# Finding the biaxial strain in the (100) plane at which HfTi2NbO8 (Pmmm) has a given density

We want the density of HfTi2NbO8 (Pmmm) to be 5.864 g/cm³, within 0.010 g/cm³. The question is which biaxial strain in the (100) plane gives this. Calculations with MACE-MPA-0 in MACE answer it. The runs can be done at -2, -1, 0, +1 and +2 %. No other settings are possible.

At -1 %, the first calculation gives 5.935 g/cm³. We have a value that is too high. It is known that stretching a crystal usually lowers its density. This points to +1 % as the next setting. That run gives 5.801 g/cm³. Draw a straight line through the last two results. It meets the target near +0.1 %. We run at 0 %, the closest setting. The result is 5.868 g/cm³. The target of 5.864 g/cm³ is reached within the tolerance. The search ends after three runs.

Here are the runs from this exercise, listed in the order they were made.

```
strain (%)  density (g/cm³)
-1                    5.935
1                     5.801
0                     5.868
```